## Matching a prescribed formation energy within crystals that contain molybdenum

This section identifies which of 13 crystals that contain molybdenum has a formation energy of −0.301 eV/atom, within 0.030 eV/atom. The formation energy is calculated for one candidate at a time with PBE+D3(BJ) in VASP. Earlier calculations give the volume per atom of each candidate, as listed in the following table.

```
candidate,structure,volume per atom (Å³)
W3MoTe6S2,Pm,23.02
Ta2NbMoSe8,Imm2,20.91
Mo4TeSe6S,Pm,19.98
W3MoSeS7,P3m1,17.67
ReMo3S8,P-6m2,17.14
Mo4TeSe4S3,Cm,19.35
Re2Mo2Te5S3,Pm,21.92
NbReMo2S8,Pm,17.36
ZrW2MoSe8,P-6m2,20.83
TaMo2SnSe8,P-6m2,21.40
ZrMoPBr,Pmm2,18.49
Ta3MoS8,Cm,18.29
WMoTeSe3,C2/m,20.92
```

Earlier results for crystals that contain molybdenum show that those with a larger volume per atom mostly have a higher formation energy. This trend guides the choice of candidates.

1. Calculated first, Mo4TeSe4S3 has a formation energy of −0.737 eV/atom.
2. This is too low, so a crystal with a larger volume per atom is taken next: W3MoTe6S2, whose volume per atom is 23.02 Å³. It gives −0.308 eV/atom.

With its result inside the tolerance, this crystal is the one sought, and no further candidates are examined.